## Which of the crystals that contain tungsten has the volume per atom we want?

There are 12 crystals that contain tungsten to choose from, and the target is a volume per atom of 14.501 Å³, within 0.600 Å³. Each candidate gets its own PBE calculation in Quantum ESPRESSO 7.5. Already on hand for all candidates is the mean atomic mass, given below.

| candidate | structure | mean atomic mass (u) |
|---|---|---|
| Al5CuW2 | P4/mmm | 70.8 |
| YW6P4Cl4 | P-1 | 97.2 |
| Cr2WMoN4 | Cm | 55.0 |
| WMo6 | C2/m | 108.5 |
| W5Mo2 | Fmmm | 158.7 |
| Ta3W2C5 | I4/mmm | 97.1 |
| Cs2TiWBr6 | P-3m1 | 97.7 |
| WMoSi4 | Pmmn | 65.4 |
| WPb3S6 | Fm-3m | 99.8 |
| W2MoN3 | P3m1 | 84.3 |
| WSi2 | P6_222 | 80.0 |
| Ti2WSiC2 | P6_3mc | 55.3 |

Among crystals that contain tungsten, a higher mean atomic mass has mostly gone together with a larger volume per atom in earlier results, and that pattern guides the search.

A calculation for WPb3S6 opens the search and yields 26.346 Å³.

Above the target, then. Next in line is Cr2WMoN4, chosen for its lower mean atomic mass of 55.0 u, and it gives 9.232 Å³.

The last two points suggest, along a straight line, a mean atomic mass near 68.8 u. Among those left, Al5CuW2 is closest at 70.8 u, and its result is 14.751 Å³.

This crystal fits, and the search ends here.